The aim is the strain along [1-100] under uniaxial stress giving Si (P6_3/mmc) a volume per atom of 20.478 Å³, within 0.010 Å³, found by PET-OMat-S calculations in UPET. Results are available solely for -1, -0.5, 0, +0.5 and +1 %.

The first run, at 0 %, gives 20.417 Å³. The result is too low, and because stretching a crystal usually gives it more volume, the correction points toward +1 %. The run there gives 20.540 Å³. By a straight line through the two latest runs, the target lies at about +0.50 %, so +0.5 % is next, giving 20.479 Å³. As this lies within the tolerance, no further runs are needed. The search took three runs.